We have 9 crystals that contain niobium and want one with a Debye temperature of 431.1 K, give or take 8.0 K. The Debye temperature is calculated with PET-MAD-S 1.6, using UPET 0.3.1, for one crystal at a time. The table below lists the mean nearest-neighbour distance of each candidate, taken from earlier calculations.

```
candidate,structure,mean nearest-neighbour distance (Å)
TiNbB,P3m1,2.228
Nb4CN2,I4/mmm,2.166
Ti2TaNbSi4,Pmm2,2.587
TiNbAlC,P6_3mc,2.313
TaNbTeC,Imm2,2.437
Ta4NbC5,R-3m,2.228
Ta2Nb2PN3,C2,2.280
Nb12BiSb3,Fm-3,2.715
TaNb2C3,Cm,2.257
```

Earlier results for crystals that contain niobium show that those with a larger mean nearest-neighbour distance mostly have a lower Debye temperature. We use this to guide the choice.

The first candidate is TiNbAlC, and its Debye temperature comes out as 640.8 K. Too high. We therefore choose Nb12BiSb3, with a larger mean nearest-neighbour distance of 2.715 Å, and obtain 370.0 K. A straight line through the last two results puts the target at a mean nearest-neighbour distance of about 2.624 Å. Of the candidates left, Ti2TaNbSi4 comes nearest, with 2.587 Å, and it gives 427.3 K. This result agrees with 431.1 K within the tolerance, and the search ends with this crystal after three runs.